### Search over biaxial strain in the (001) plane for a target mean nearest-neighbour distance of ZrZn4As2P2 (P4/mmm)

Runs with PBEsol in GPAW were carried out on ZrZn4As2P2 (P4/mmm) to find the biaxial strain in the (001) plane that gives a mean nearest-neighbour distance of 2.4550 Å, within 0.0010 Å. The choice of setting is confined to -1, 0, +1 and +2 %, as runs cannot be performed anywhere else.

A first run was made at +2 %, giving 2.4697 Å.

It is known that stretching a crystal usually moves its atoms apart. As the current value is too high, 0 % is chosen for the next run, and a value of 2.4554 Å is obtained.

The value is accepted, since it falls within the tolerance of the target. The search ends after two runs.